Among 8 crystals of space group C2/c, I'm looking for one whose refractive index comes to 2.077, within 0.010. Method: r2SCAN in the unnamed code, one candidate per run.

We already have the minimum direct gap for all candidates from earlier calculations:

```json
[
  {"candidate": "YNbO4", "minimum direct gap (eV)": 4.31},
  {"candidate": "Ta2O5", "minimum direct gap (eV)": 3.85},
  {"candidate": "VAg3O4", "minimum direct gap (eV)": 1.48},
  {"candidate": "KSbS2", "minimum direct gap (eV)": 1.90},
  {"candidate": "BiO2", "minimum direct gap (eV)": 1.75},
  {"candidate": "CaMgSi2O6", "minimum direct gap (eV)": 5.96},
  {"candidate": "YTaO4", "minimum direct gap (eV)": 4.82},
  {"candidate": "ThTi2O6", "minimum direct gap (eV)": 3.80}
]
```

For crystals of space group C2/c, previous results show the refractive index is mostly lower where the minimum direct gap is larger. We use this to pick the next candidate.

1. The first run is for VAg3O4: 2.389.
2. That's too high, so next is a crystal with a larger minimum direct gap: ThTi2O6, at 3.80 eV. It gives 2.289.
3. The result is above the target, so the next candidate should have a larger minimum direct gap. YTaO4 has 4.82 eV and comes out at 2.071.

That matches the target of 2.077, and the search is done after three runs.